## Search over biaxial strain in the (010) plane for a target density in Ge3Se4O2 (P1)

For Ge3Se4O2 (P1), we vary the biaxial strain in the (010) plane until the density matches 4.62 g/cm³ within 0.01 g/cm³. All runs use r2SCAN in the unnamed plane-wave code. The available settings are limited to -2.4, -1.2, 0, +1.2 and +2.4 %.

We start at 0 % and obtain 4.49 g/cm³. So far the result is too low. From physics, stretching a crystal usually lowers its density. This points to -1.2 %, and the run gives 4.55 g/cm³. A straight line through the last two runs reaches the target at about -2.6 %. The nearest available setting is -2.4 %, which gives 4.62 g/cm³. At -2.4 %, the value of 4.62 g/cm³ lies within the tolerance, so the search stops here after three runs.